### Which of the films that contain copper has the wanted work function

Which of these 11 films that contain copper reaches a work function of 4.643 eV? A miss of up to 0.030 eV is allowed. We compute the work function of one candidate after another, using PBE in Quantum ESPRESSO 7.5. From earlier calculations we have the mean nearest-neighbour distance of all candidates. The table lists them.

```json
[
  {"candidate": "Cu2Ru3(001)", "crystal structure": "–", "film": "10 Å, Cu at the surface", "mean nearest-neighbour distance (Å)": 2.627},
  {"candidate": "Al3CuPt(11-20)", "crystal structure": "P3m1", "film": "4.2 Å", "mean nearest-neighbour distance (Å)": 2.522},
  {"candidate": "Zn3CuAg(11-20)", "crystal structure": "P3m1", "film": "4.2 Å", "mean nearest-neighbour distance (Å)": 2.542},
  {"candidate": "CoCu3Ag(010)", "crystal structure": "Imm2", "film": "3.7 Å", "mean nearest-neighbour distance (Å)": 2.523},
  {"candidate": "CuO(101)", "crystal structure": "P4_2/mmc", "film": "10.2 Å", "mean nearest-neighbour distance (Å)": 1.899},
  {"candidate": "Cu3Pd2(10-11)", "crystal structure": "R-3m", "film": "4.7 Å", "mean nearest-neighbour distance (Å)": 2.461},
  {"candidate": "Al3Cu(111)", "crystal structure": "Cu3Au type", "film": "4.5 Å", "mean nearest-neighbour distance (Å)": 2.752},
  {"candidate": "MnAlCoCu(110)", "crystal structure": "P4mm", "film": "4.2 Å", "mean nearest-neighbour distance (Å)": 2.455},
  {"candidate": "CuAuSnBi(11-20)", "crystal structure": "P3m1", "film": "8.9 Å", "mean nearest-neighbour distance (Å)": 2.698},
  {"candidate": "CoCuSiGe(010)", "crystal structure": "Pmn2_1", "film": "11.3 Å", "mean nearest-neighbour distance (Å)": 2.339},
  {"candidate": "Al3CuIr(11-20)", "crystal structure": "P3m1", "film": "4.2 Å", "mean nearest-neighbour distance (Å)": 2.493}
]
```

For films that contain copper, earlier results link mean nearest-neighbour distance and work function. Where the mean nearest-neighbour distance is larger, the work function is mostly smaller. That steers the search.

The first candidate is Al3Cu(111). Its work function comes out at 4.244 eV.

The value falls short. We choose Al3CuPt(11-20) next, since its mean nearest-neighbour distance, 2.522 Å, is smaller. It gives 4.631 eV.

So this crystal is the one sought. We stop here.